Among 13 crystals that contain indium, one with a volume per atom of 27.57 Å³, within 0.50 Å³, was sought. Candidates were calculated one after another with PBE in SIESTA 5.4.2. Known values of the mean atomic mass for the candidates were as follows.

```
candidate,structure,mean atomic mass (u)
Ga3InN4,P-43m,47.50
AlGa2InO6,Cm,37.72
GaInO3,R32,46.51
AlGaIn2Se6,R3,80.02
InOF,Fddd,49.94
GaInP2,Amm2,61.62
Ga3InB,Pm-3m,66.96
NaInO,P4/mmm,51.27
InGaZnO4,Imma,44.85
AlGa2InO6,P-3m1,37.72
In7As2P5,R3m,79.18
Mg10InPb,P-62m,47.09
ScIn3N4,P3m1,55.68
```

The choice of candidates followed a trend seen in earlier results for crystals that contain indium: where the mean atomic mass was higher, the volume per atom was mostly larger as well.

For NaInO, the first candidate, the result was 17.71 Å³. Too low. A higher mean atomic mass was sought, and In7As2P5, at 79.18 u, gave 27.81 Å³. This crystal met the target, so the search stopped here.